Finding the pressure at which ZrH2 (I4/mmm) reaches a wanted volume per atom

Problem: at which pressure does the volume per atom of ZrH2 (I4/mmm) reach 8.3 Å³, within 0.1 Å³? I answer this with r2SCAN calculations in VASP. Runs are only possible at 0, 5, 10 and 15 GPa.

The first run, at 0 GPa, gives 9.2 Å³. 5 GPa is the next setting I try, because the value is too high and pressure lowers the volume per atom. It yields 8.8 Å³.

From the last two points, a straight line gives roughly 11.3 GPa. The closest setting I can use is 10 GPa, and it gives 8.6 Å³. I draw a straight line through the last two results. It meets the target near 17.5 GPa, so I run at 15 GPa, the closest setting, and get 8.3 Å³. That is close enough to the target of 8.3 Å³, and I stop.

For reference, here are all the runs described above, in the order they were carried out.

| pressure (GPa) | volume per atom (Å³) |
|---|---|
| 0 | 9.2 |
| 5 | 8.8 |
| 10 | 8.6 |
| 15 | 8.3 |